We look for the biaxial strain in the (001) plane that brings the mean nearest-neighbour distance of SnSb (rock salt) to 3.002 Å, with a tolerance of 0.001 Å. The calculations use LDA as implemented in CP2K. Runs can be carried out at 0, +1, +2 and +3 % but not in between or beyond these settings.

At 0 %, the starting point, the result is 3.022 Å.

With the first run already at an end of the range and its value too high, there was just one direction left to go. Moving that way to +1 % gave 3.017 Å.

Going the right way, but not yet far enough, we take the next run at +2 % and obtain 3.010 Å.

From a linear estimate based on the last two runs, the target lies at about +3.1 %. Running at +3 %, the nearest available setting, yields 3.002 Å.

That is within the tolerance, so the search stops here.